We now seek, among 11 crystals that contain gallium, a crystal with a band gap of 1.345 eV, allowing 0.050 eV. The band gap is obtained with PBEsol+D3(BJ) in GPAW for one candidate after another. The crystal structures had been relaxed beforehand with another method, PBE+D3(BJ). The table below gives the mean atomic mass of each candidate, which is known beforehand.

```
candidate      structure  mean atomic mass (u)
GaTlSeS            P-6m2                 96.28
GaN              WC type                 41.87
Ga3In9TeSe6S5       P31m                 83.51
Ga4Te3Se            P3m1                 92.58
Ga2Au2Se3S          P3m1                100.29
AlGaIn2Se3S         P3m1                 74.41
Ga4Te2SeS           P3m1                 80.64
Al2Ga3B3N8          Pmm2                 25.48
GaCuTeSe            P3m1                 84.96
GaB3PN3             Pmm2                 21.89
Ga2SeS             P-3m1                 62.62
```

In earlier results for crystals that contain gallium, the crystals whose mean atomic mass is higher mostly have a band gap that is smaller. This trend guides the choice.

First we calculate GaTlSeS, which gives 0.000 eV. This is too low, so the next candidate should have a lower mean atomic mass: GaN, with a mean atomic mass of 41.87 u. It gives 0.000 eV. Since the value is too low, the next candidate is GaB3PN3, with a lower mean atomic mass of 21.89 u. Its result is 1.311 eV. Its result lies within the tolerance of the target, so this is the crystal sought, found after three runs.